The task was to find which of 12 crystals of space group R-3m had a linear thermal expansion coefficient at 300 K of 8.93 ×10⁻⁶/K, within 0.40 ×10⁻⁶/K. The linear thermal expansion coefficient at 300 K was calculated with PBEsol in Quantum ESPRESSO 7.5 for one candidate at a time.

Earlier calculations had given the shear modulus for each candidate, as shown in the following table.

| candidate | shear modulus (GPa) |
|---|---|
| Ca2N | 15.9 |
| GaAlN2 | 179.9 |
| Zr2CN | 181.9 |
| TaV2B6 | 233.4 |
| Ta2NbB6 | 222.2 |
| NaCoO2 | 94.1 |
| Al2PN | 55.4 |
| SnPbTe2 | 29.7 |
| ZrTi2B6 | 253.1 |
| MgGeN2 | 152.4 |
| NaScS2 | 36.4 |
| Zr2AlB6 | 193.0 |

For crystals of space group R-3m, earlier results had shown that a higher shear modulus mostly went with a smaller linear thermal expansion coefficient at 300 K. The next candidate was chosen with this in mind.

First, Ca2N was calculated, giving a linear thermal expansion coefficient at 300 K of 10.51 ×10⁻⁶/K.

To bring the value down, a candidate with a higher shear modulus was needed. The choice was NaScS2, at 36.4 GPa, and its result was 16.71 ×10⁻⁶/K.

The result for NaScS2 moved away from the target, against the rule of thumb, which showed that the shear modulus was not all that mattered. The search continued. Because the result was too high, the search turned to a higher shear modulus. GaAlN2, with a shear modulus of 179.9 GPa, gave 8.81 ×10⁻⁶/K.

This identified the crystal that had been sought, so no more candidates were checked.